The question is which of the 13 crystals of space group P3m1 reaches an effective hole mass of 0.98 mₑ within 0.03 mₑ. Each candidate gets its own calculation with PBE+D3(BJ) in VASP. The table below gives the band gap of each candidate, taken from earlier calculations.

```
candidate   band gap (eV)
Hf2Sn2SeS7          0.485
W3MoTe2Se6          0.597
YAlO3               2.841
ZrHf2SeS5           0.381
Zn2TeSe             0.530
Zn2BrCl3            3.213
ZnCdTeSe            0.738
Ag3AuI4             0.995
ZrHfSeS3            0.397
Sn3Se2S4            0.791
SiGeP2              0.963
CdPbI4              1.910
Ag4I3Cl             1.102
```

Earlier results for crystals of space group P3m1 show that a larger band gap mostly goes with a larger effective hole mass. This guides the choice among the candidates.

The first candidate is Ag4I3Cl. Its effective hole mass comes out at 0.65 mₑ. The value is too low. So the next pick is CdPbI4, whose band gap is larger, at 1.910 eV. It gives 1.00 mₑ. This is the crystal sought. The search took two runs.